Among 12 crystals that contain lead, one with a volume per atom of 12.7 Å³, within 0.6 Å³, was sought. The volume per atom was calculated for one candidate at a time with VASP 6.6.1 at the SCAN level. Known values of the mean atomic mass for the candidates are listed as follows.

```
candidate                  mean atomic mass (u)
TiNbPb2O6 (P4/mmm)                         65.1
PbSe (CsCl type)                          143.1
AgPb (P4/mmm)                             157.5
ZnBePb2As4 (I-42m)                         98.6
Ba2ZrPbO6 (P4/mmm)                         66.9
GeSn2Pb (Pmm2)                            129.3
VPbS3 (cubic perovskite)                   70.9
Sn2Pb3Se5 (C2/m)                          125.4
Si5Sn2Pb (Cmm2)                            73.1
Si2Ge3Pb2C (Pmm2)                          87.6
ZrAl2PbO6 (R32)                            44.8
PbSbO3 (cubic perovskite)                  75.4
```

The selection is guided by earlier results for crystals that contain lead, in which a higher mean atomic mass mostly went with a larger volume per atom. The search was started with ZnBePb2As4. Its volume per atom was found to be 24.7 Å³. A result above the target was obtained, so ZrAl2PbO6 was selected, having a lower mean atomic mass of 44.8 u. The calculation gave 10.3 Å³. Drawing a straight line through the previous two results pointed to a mean atomic mass of about 53.8 u. Among those left, TiNbPb2O6 (65.1 u) was closest. Its result was 12.8 Å³. The target of 12.7 Å³ is thus met within the tolerance, and the search is concluded after three runs.